To find, among 11 crystals of the CsCl type, the one with a lattice parameter a of 3.5402 Å, within 0.0400 Å, I calculated the candidates one by one using PBEsol in VASP. The mean atomic mass, which did not need calculating, is given for each candidate in the table below.

```
candidate  mean atomic mass (u)
RbAu                        141
CdAg                        110
CoSi                         44
SiPb                        118
ZnO                          41
AgO                          62
CaSe                         60
MnRh                         79
GaSb                         96
TlCl                        120
SrO                          52
```

The choice was guided by earlier results for crystals of the CsCl type, where those with a higher mean atomic mass mostly also have a larger lattice parameter a.

My first choice was RbAu, and its lattice parameter a turned out to be 4.0299 Å. This was too high, which called for a lower mean atomic mass. I chose CdAg at 110 u, and the result was 3.3135 Å. A linear estimate from the last two results gives a mean atomic mass of roughly 120 u, so I took TlCl, the nearest of those left at 120 u, and got 3.7665 Å. On a straight line through the previous two points the target falls at a mean atomic mass of about 115 u. Taking the nearest candidate left, SiPb (118 u), gave 3.5796 Å. This is therefore the crystal the search was meant to find, reached after four runs.